This entry records a search for the pressure that brings the lattice parameter a of ZrHf2O6 (Immm) to 3.535 Å, with a tolerance of 0.002 Å. Each run uses PBEsol in VASP. Runs can be carried out at 0, 3, 6 and 9 GPa, and nowhere in between.

The search begins at 0 GPa, which gives 3.561 Å. At this stage the result is too high. It is known that pressure usually shortens the lattice parameters, so the search moved to 6 GPa, which gave 3.535 Å. This meets the target within the tolerance, so the search is complete after two runs.